At which biaxial strain in its plane does PtS2 (single layer) attain a band gap of 2.569 eV within 0.020 eV? I address this question with HSE06 in VASP 6.6.1. Before these calculations, I relaxed the crystal structures with a different method, PBEsol. I could only run calculations at 0, +1, +2 and +4 %, so the answer is restricted to these settings.

At +1 %, the first calculation yields 2.626 eV.
The value lies above the target. With only one point I cannot tell the direction, so I try +4 % next and obtain 2.295 eV.
The target lies between the results at +1 % and +4 %, so I run at +2 % next. This gives 2.538 eV.
No setting met the target. The target of 2.569 eV lies between the results for +1 % and +2 %, which are neighbouring settings, but neither result is within the tolerance. The closest is +2 %, with 2.538 eV. A linear interpolation between the two suggests the target would be reached at about +1.6 %.